Our task is to locate the share of Hg replaced by Cd that brings the band gap of MgHg2Te3 (I-4m2) to 0.99 eV, within 0.05 eV, by means of r2SCAN calculations in VASP 6.6.1. The admissible settings for a run are 25, 50, 75 and 100 %. No other values can be treated.

A first calculation at 100 % gives a value of 1.70 eV. The first run was made at the extreme setting, and the value obtained is too high. Only settings on one side remain, so 50 % is taken next. It gives 1.00 eV. This value is close enough to 0.99 eV, and the search is complete after two runs.